To find the biaxial strain in the (0001) plane at which LiTaO3 (R3c) has a maximum zone-centre phonon frequency without LO shift of 911 cm⁻¹ (within 1 cm⁻¹), I ran a series of SevenNet-l3i5+D3(BJ) calculations in SevenNet. Please keep in mind that only -1.2, 0, +1.2 and +2.4 % can be computed. Intermediate settings are not accessible.

At 0 %, the calculation gives 907 cm⁻¹. Too low, but with only one run the direction is unknown. A run at +2.4 % gave 898 cm⁻¹. Linearly, the target would be reached at about -1.1 %. The nearest setting available is -1.2 %, and it yields 911 cm⁻¹. That is close enough to the target of 911 cm⁻¹, and the search concludes after three runs.